Target: a density of 5.3 g/cm³, within 0.1 g/cm³. Candidates: 11 crystals of three elements. Each is calculated with r2SCAN in VASP, one at a time.

The table below gives the known mean atomic mass for each candidate.

```
candidate          mean atomic mass (u)
AgSbSe2 (P3m1)                    96.89
Al2BiP (P3m1)                     73.48
LaIrGe3 (I4mm)                   109.80
K2MgI4 (I4/mmm)                   87.16
Al6Cu5Ag (Pmmm)                   48.96
Mg3BN3 (P4/mmm)                   17.96
Mn4Al5Co (P4/mmm)                 41.36
Ba4Ti3O10 (Cmce)                  50.17
ZnPb2S3 (Immm)                    95.99
MgZnTe2 (R-3m)                    86.22
Al3InS6 (Cm)                      38.81
```

The choice is guided by earlier results for crystals of three elements. In these, the density is mostly higher where the mean atomic mass is higher. A first calculation on LaIrGe3 gives 9.1 g/cm³. To bring the value down, a crystal with a lower mean atomic mass is chosen. This is Al6Cu5Ag (48.96 u), which gives 6.0 g/cm³. Drawing a straight line through the last two results gives a mean atomic mass near 35.22 u. Next is Al3InS6, with 38.81 u. It gives 3.2 g/cm³. The result falls short of the target. We move to Mn4Al5Co, with a higher mean atomic mass of 41.36 u, and get 5.3 g/cm³. This crystal is the one that was looked for.